### A search for a wanted mean nearest-neighbour distance among crystals that contain bromine

There are 9 crystals that contain bromine to choose from. The aim is a mean nearest-neighbour distance of 2.53 Å, within 0.04 Å. Candidates are calculated one after the other with MACE-MPA-0 in MACE 0.3.16.

Before the search, the mean atomic mass is known for all candidates. Here are the values.

```
candidate           mean atomic mass (u)
CuTe2Br (P2_1/c)                   99.66
Na2Ag2BrCl3 (Pmm2)                 56.00
SrBr2 (fluorite)                   82.48
NaMgHBr2 (Pmmm)                    41.62
KLiSn4Br10 (I422)                  82.49
Li6BrClO2 (P4/mmm)                 18.90
CsSnBr3 (Pnma)                     98.27
Cu3Ag2BrCl4 (R3m)                  62.81
VBrO2 (P4/mmm)                     40.71
```

Within crystals that contain bromine, crystals with a higher mean atomic mass mostly show a larger mean nearest-neighbour distance. This comes from earlier results. It guides which candidate we try.

First, SrBr2 is calculated. Its mean nearest-neighbour distance is 3.22 Å. The value lies above the target. So the next candidate should have a lower mean atomic mass. We take VBrO2, whose mean atomic mass is 40.71 u. The result is 2.05 Å. A linear estimate suggests a mean atomic mass of about 57.85 u. No remaining candidate is closer to this than Na2Ag2BrCl3, at 56.00 u. The calculation gives 2.81 Å. The last two results define a straight line. That line reaches the target at a mean atomic mass of about 50.37 u. Of the candidates left, NaMgHBr2 is nearest (41.62 u). It yields 2.50 Å. The value meets the target of 2.53 Å. The search ends with this crystal.